We look for the pressure that brings the lattice parameter c of AlGaInP3 (Cm) to 5.561 Å within 0.004 Å, calculating with PBEsol+D3(BJ) in SIESTA 5.4.2. Within this protocol, a run can be made at each of 0, 1, 2 and 4 GPa, and at no setting outside this list.

Starting at 0 GPa, the result is 5.582 Å. The present result is too high, and pressure usually shortens the lattice parameters. This points to 1 GPa as the next setting. There the value comes out at 5.559 Å. This value satisfies the tolerance, so the protocol stops at this point. Interpolation between the calculated points suggests that 5.561 Å is met exactly at about 0.91 GPa.